For BaLiP (P6_3/mmc), we look for the share of Ba replaced by Sr giving a linear thermal expansion coefficient at 300 K of 14.03 ×10⁻⁶/K, accepting results within 0.30 ×10⁻⁶/K. The calculations use PET-OMAD-S in UPET 0.3.1. The permitted settings are fixed at 0, 25, 50 and 75 %, and no other values can be requested.

At 0 %, the initial run yields 19.86 ×10⁻⁶/K. The first run used a setting at the end of the available range, and its result was too high. Only settings on one side therefore remain, and the next to try is 25 %, which gives 17.50 ×10⁻⁶/K. Still short of the target, although the direction was correct. A run further on, at 75 %, returns 12.95 ×10⁻⁶/K. The target is enclosed by the results at 25 % and 75 %. An intermediate setting, 50 %, returns 14.08 ×10⁻⁶/K. This meets the target of 14.03 ×10⁻⁶/K within the tolerance, which concludes the search. An interpolation between the runs puts the exact target of 14.03 ×10⁻⁶/K at roughly 51.1 %.